This search looks for the biaxial strain in the (0001) plane at which the mean nearest-neighbour distance of AlGa3P4 (R3m) equals 2.3985 Å within 0.0005 Å. Each run is a PBE calculation in SIESTA. Calculations can be run at -1.2, 0, +1.2 and +2.4 %, but not at values in between or beyond these.

Starting at -1.2 %, I get 2.3779 Å. The value so far is too low. Since stretching a crystal usually moves its atoms apart, I moved to +1.2 %, which gave 2.3987 Å. This result is close enough to the target of 2.3985 Å, and I end the search after two runs. If I interpolate between the runs, exactly 2.3985 Å corresponds to roughly +1.18 %.